**Finding the right biaxial strain in the (001) plane for a chosen band gap in Na4BrCl3 (Pm-3m)**

At which biaxial strain in the (001) plane does the band gap of Na4BrCl3 (Pm-3m) reach 4.504 eV, within 0.010 eV? Calculations with PBEsol in GPAW 26.7.0 can answer this. Runs were possible at a fixed set of settings only. These were 0, +1.5, +3 and +4.5 %.

At 0 %, the calculation gives 4.750 eV. A value that is too high at an end of the range leaves just one direction to go. So the search moves to +3 %. This run gives 4.580 eV. A linear estimate from the last two results points to about +4.3 %. We run the closest setting, +4.5 %, and get 4.501 eV. That is within the tolerance, and the search ends.